We want the pressure that brings the volume per atom of Ti6TaVC4 (Cm) to 13.10 Å³, allowing 0.03 Å³ either way. Calculations with PBE in the unnamed plane-wave code settle this. The workflow supports runs at 0, 3, 6 and 9 GPa and at no other settings.

To begin with, we calculate at 6 GPa and get 12.64 Å³.

So far the result is too low. We know that pressure lowers the volume per atom, and that points the search toward 0 GPa. The run with 0 GPa gave 13.11 Å³.

That falls within the tolerance, which finishes the search after two runs.